Tuning the electron affinity of KCl (CsCl type) by thickness of a film with (110) faces

This section determines the thickness of a film with (110) faces for which the electron affinity of KCl (CsCl type) is 1.369 eV within 0.004 eV. All runs use PBE in VASP 6.6.1. Runs are available at 8.1, 10.9, 13.6 and 16.3 Å and at no intermediate or further settings.

The first calculation is done at 13.6 Å and gives 1.346 eV.

Because the value is too low and one point does not give the direction, the next run is at 10.9 Å. The result is 1.367 eV. Since this is close enough to 1.369 eV, the search is complete.